The task is to find, among 16 crystals of the CsCl type, one with an elastic constant C44 of 57.3 GPa within 4.0 GPa. The elastic constant C44 is calculated with EAM in LAMMPS, candidate by candidate. For each candidate, the volume per atom from earlier calculations is listed below.

```json
[
  {"candidate": "CoAg", "volume per atom (Å³)": 14.20},
  {"candidate": "TiPd", "volume per atom (Å³)": 16.77},
  {"candidate": "AgPb", "volume per atom (Å³)": 23.15},
  {"candidate": "CuAg", "volume per atom (Å³)": 14.79},
  {"candidate": "AlNi", "volume per atom (Å³)": 11.36},
  {"candidate": "TiPt", "volume per atom (Å³)": 16.67},
  {"candidate": "CuPd", "volume per atom (Å³)": 13.65},
  {"candidate": "AuPd", "volume per atom (Å³)": 16.09},
  {"candidate": "TiAu", "volume per atom (Å³)": 18.07},
  {"candidate": "AlPt", "volume per atom (Å³)": 15.42},
  {"candidate": "TiAg", "volume per atom (Å³)": 17.87},
  {"candidate": "CoCu", "volume per atom (Å³)": 11.68},
  {"candidate": "AlCo", "volume per atom (Å³)": 10.94},
  {"candidate": "TaCu", "volume per atom (Å³)": 14.54},
  {"candidate": "WMo", "volume per atom (Å³)": 15.90},
  {"candidate": "TiCu", "volume per atom (Å³)": 14.69}
]
```

Earlier results show that for crystals of the CsCl type the volume per atom and the elastic constant C44 mostly move in opposite directions: a larger volume per atom, a lower elastic constant C44. The choice follows this rule.

We start with TiAg. Its elastic constant C44 comes out as 70.6 GPa. Too high. We move to a larger volume per atom and take TiAu (18.07 Å³), which gives 58.5 GPa. At 58.5 GPa, TiAu meets the target after two runs.